This record follows a search through 10 crystals that contain aluminium for a formation energy of -0.661 eV/atom, within 0.100 eV/atom. Each candidate is calculated in turn with PBE, using CP2K 2026.2.

The following table lists the known mean atomic mass of each candidate.

```
candidate    structure  mean atomic mass (u)
Sc2TiAlO6          R32                    26
AlNi2Cu2        I4/mmm                    54
AlGa2Sb2As        Imm2                    81
Al3Sb2As          P3m1                    67
AlGa5Sb2As4         P1                    77
Al3CoNiIr         P3m1                    65
Sc2Al3GaN6        C2/m                    27
Ta6AlSiC4        P-6m2                    99
Sc2AlGaO6          R-3                    28
Al4Cd             R-3m                    44
```

The choice is guided by what earlier results show for crystals that contain aluminium: where the mean atomic mass is higher, the formation energy is mostly higher as well.

We start with Al3Sb2As. Its formation energy is -0.263 eV/atom.

Since the result exceeds the target, the next choice is Al3CoNiIr, whose mean atomic mass of 65 u is lower. It yields -0.681 eV/atom.

So this is the crystal that was looked for, and no further candidates need to be checked.